The aim is to find the pressure at which MnFeBi2O6 (P4/mmm) has a density of 9.020 g/cm³, within 0.070 g/cm³. The density is calculated with SevenNet-0 in SevenNet. Runs are possible only at the following settings: 0, 4, 8 and 16 GPa.

A first calculation at 0 GPa gives 8.491 g/cm³. 8 GPa is chosen next because the value so far is too low and pressure raises the density. It gives 8.873 g/cm³.

Still short of the target, so the setting is pushed further to 16 GPa. Result: 9.217 g/cm³. No available setting meets the target. The neighbouring settings 8 GPa and 16 GPa give results on either side of 9.020 g/cm³, both outside the tolerance. Closest is 8 GPa, with 8.873 g/cm³. Linear interpolation between the two places the target at about 11.4 GPa.